This study identifies, by calculation, the biaxial strain in the (010) plane required for the in-plane stress of Fe2NiPt (Cmmm) to equal 4.57 GPa within 0.60 GPa. All runs use MACE-MPA-0 as implemented in MACE. The settings considered here are limited to -3, -1.5, +1.5 and +3 %.

An initial run at -3 % yields -8.32 GPa.

The result to date is too low. It is established that more stretching needs more tensile stress, so the search continues with +1.5 %, for which a value of 3.08 GPa is obtained.

Moving further in the same direction, to +3 %, is required, as the last step did not go far enough. The result is 5.89 GPa.

Although the results for the adjacent settings +1.5 % and +3 % enclose the target of 4.57 GPa, neither is sufficiently close. The search therefore ends without a match, the best result being 5.89 GPa for +3 %. Interpolating linearly gives an estimate of roughly +2.3 %.